## Progress on finding the share of Ge replaced by Pb that gives Ge3SnSe2S2 (Pm) the wanted lattice parameter b

For Ge3SnSe2S2 (Pm) we set out to find the share of Ge replaced by Pb at which its lattice parameter b reaches 8.24 Å, within 0.03 Å, by calculation with PBEsol in VASP. The set of settings we were able to run comprises 0, 33.3, 66.7 and 100 % and nothing else.

We began at 33.3 % and obtained 8.11 Å.
Since the value was below the target and one run alone gave no indication of direction, we tried 0 % next and obtained 7.78 Å.
That step was in the wrong direction, and turning to the other side at 66.7 % gave 8.24 Å.
The result matches the target of 8.24 Å within the tolerance, and with three runs made the search was finished.

The following table gathers the runs covered so far and keeps them in the order in which they were done.

| share replaced (%) | b (Å) |
|---|---|
| 33.3 | 8.11 |
| 0 | 7.78 |
| 66.7 | 8.24 |